Here the task is to find, among 9 films with (001) faces that contain oxygen, a crystal whose work function is 5.33 eV, with a tolerance of 0.08 eV. Each candidate is calculated separately with PBE, running the unnamed code. From earlier calculations I already know the mean nearest-neighbour distance of each candidate:

| candidate | crystal structure | film | mean nearest-neighbour distance (Å) |
|---|---|---|---|
| TiV3O8(001) | Immm | 9.8 Å | 1.869 |
| VO2(001) | rutile | 5.7 Å | 1.777 |
| SrRuO3(001) | Pnma | 11.2 Å | 2.064 |
| HfNbO4(001) | I4_1/a | 7.8 Å | 1.967 |
| Zr3HfO8(001) | Immm | 3.5 Å | 2.060 |
| IrWO4(001) | P2_1/c | 5.2 Å | 1.888 |
| TiWO4(001) | P-42_1m | 11.6 Å | 1.929 |
| Fe2TeO6(001) | P4_2/mnm | 13.4 Å | 1.900 |
| Sr2CuO3(001) | Immm | 19.0 Å | 2.151 |

Earlier results tell me that, for films with (001) faces that contain oxygen, the work function mostly goes down when the mean nearest-neighbour distance goes up. This guides which candidate I try next. Starting with IrWO4(001), I get 5.75 eV. Too high, then. I move to TiWO4(001), whose mean nearest-neighbour distance is larger at 1.929 Å, and get 3.87 eV. From a linear estimate based on the last two results, the target should lie near a mean nearest-neighbour distance of 1.897 Å. The closest remaining candidate is Fe2TeO6(001) (1.900 Å). It gives 5.36 eV. This is close enough to the target of 5.33 eV, so I stop here with this crystal after three runs.